This memo tracks a search: for KTi2BiO6 (P4/mmm), what pressure brings the minimum direct gap to 2.27 eV within 0.01 eV? Each run uses PBEsol in ABINIT. We can run the calculations at 0, 2.5, 5 and 10 GPa and at no other settings.

Our first run is at 5 GPa. It comes out at 2.35 eV. Since the result is too high and a single run gives no direction, we add a run at 0 GPa, which gives 2.27 eV. That result is within the tolerance, which wraps up the search after two runs.